## Locating a prescribed density within crystals that contain lithium

The task is to find a crystal with a density of 4.451 g/cm³, within 0.200 g/cm³, among 13 crystals that contain lithium. Each candidate is calculated separately with r2SCAN in VASP.

We know the mean atomic mass of all candidates beforehand. It is given in the table.

| candidate | structure | mean atomic mass (u) |
|---|---|---|
| Li4Se3S | P3m1 | 37.09 |
| Li2Ta2CdO7 | I4/mmm | 50.02 |
| Ba2NaLiPd2H6 | P-3m1 | 43.62 |
| K2LiSbCl6 | Fm-3m | 41.96 |
| Li2CS3 | P6_3/mcm | 20.35 |
| KLiSn4Br10 | I422 | 82.49 |
| LiSiBSe4 | I-4 | 51.67 |
| Li8AlGa3Rh4 | P-43m | 43.96 |
| LiBC | P6_3/mmc | 9.92 |
| NaLi2P | Heusler | 16.96 |
| Li3AgF4 | Pm-3m | 25.59 |
| LiNdHg2 | Heusler | 138.09 |
| LiTi | P4/nmm | 27.40 |

In earlier results for crystals that contain lithium, the mean atomic mass and the density mostly rise together, so a higher mean atomic mass points to a higher density. This rule informs the choice.

A first calculation for Li3AgF4 gives a density of 3.750 g/cm³. The value lies below the target. A higher mean atomic mass is called for, and Li4Se3S, at 37.09 u, gives 3.318 g/cm³. Against the rule of thumb, Li4Se3S lies further from the target than before. The mean atomic mass is therefore not the only influence. The search goes on. Since the value is too low, the next candidate should have a higher mean atomic mass. For LiSiBSe4 (51.67 u), the result is 3.934 g/cm³. This is too low, so a crystal with a higher mean atomic mass comes next. It is KLiSn4Br10, with a mean atomic mass of 82.49 u, and it gives 4.388 g/cm³. This lies within the tolerance. This crystal is the one that was sought.